Question: at which biaxial strain in the (0001) plane does Ti2AlC (P6_3/mmc) reach a volume per atom of 13.30 Å³, to within 0.03 Å³? The answer comes from PBEsol calculations run in VASP 6.6.1. Keep in mind that results exist only at -1.5, -0.75, 0, +0.75 and +1.5 %.

The search begins at +1.5 %, with a result of 13.95 Å³. The value so far is too high. Since stretching a crystal usually gives it more volume, the next setting to try is 0 %, which gives 13.63 Å³.

From the last two runs, a linear estimate gives roughly -1.55 %. The next run is at -1.5 %, the nearest available, and gives 13.32 Å³. This lands within the tolerance around the target of 13.30 Å³, so no further runs are needed.